## Which biaxial strain in the (11-20) plane gives LaAlO3 (R-3c) the wanted minimum direct gap

This entry records a search over biaxial strain in the (11-20) plane for LaAlO3 (R-3c). The target is a minimum direct gap of 3.58 eV, within 0.03 eV, and each run is an LDA calculation in VASP 6.6.1. The available runs cover 0, +1, +2 and +3 % and nothing in between.

I start at 0 % and get 3.92 eV. My first run used a setting at one end of the available range, and the value came out too high. That left only the settings on one side. I ran +2 % next, and it gave 3.44 eV. A linear estimate gives about +1.4 %. The nearest available setting is +1 %, and there the value is 3.57 eV. That is within the tolerance, so I ended the search here after three runs.